### The elastic constant C11 of crystals that contain scandium: locating a match

We search among 11 crystals that contain scandium for one with an elastic constant C11 of 133.5 GPa within 10.0 GPa, computing one candidate after the other with PET-OMAD-S in UPET. Earlier calculations give the formation energy of each candidate, as the following table lists.

\begin{tabular}{lrr}
\hline
candidate & structure & formation energy (eV/atom) \\
\hline
Sc3PbC & Pm-3m & -0.7581 \\
YSc2N3 & I4/mmm & -1.9648 \\
CsLuScAsC & P4mm & -0.3819 \\
Sc4GaN5 & I4/mmm & -1.6848 \\
LaScSn & I4/mmm & -0.6534 \\
ScAl4GaN6 & P3m1 & -1.3469 \\
Ba2ScVN4 & P4mm & -1.1985 \\
ScGaAg2 & Heusler & -0.3312 \\
La2Sc2SiSn & I4mm & -0.6238 \\
Lu2Sc2Si3 & P-6m2 & -0.3359 \\
MgScAu2 & Heusler & -0.7652 \\
\hline
\end{tabular}

Among crystals that contain scandium, a higher formation energy mostly goes with a lower elastic constant C11, according to earlier results. This guides our choice of candidates.

1. A first calculation for ScGaAg2 yields 97.1 GPa.
2. The result falls short of the target. Next comes CsLuScAsC, whose formation energy is lower at -0.3819 eV/atom, and it yields 67.7 GPa.
3. With CsLuScAsC, the value moves the wrong way, which shows that the formation energy is not the only factor. We keep searching. We need a lower formation energy and take LaScSn, with -0.6534 eV/atom. It returns 114.4 GPa.
4. A straight line through the last two results places the target at a formation energy of about -0.7644 eV/atom. Among the remaining candidates, MgScAu2 comes nearest, with -0.7652 eV/atom, and gives 132.0 GPa.

With this the target 133.5 GPa is reached, and this crystal is our answer. The search uses four runs.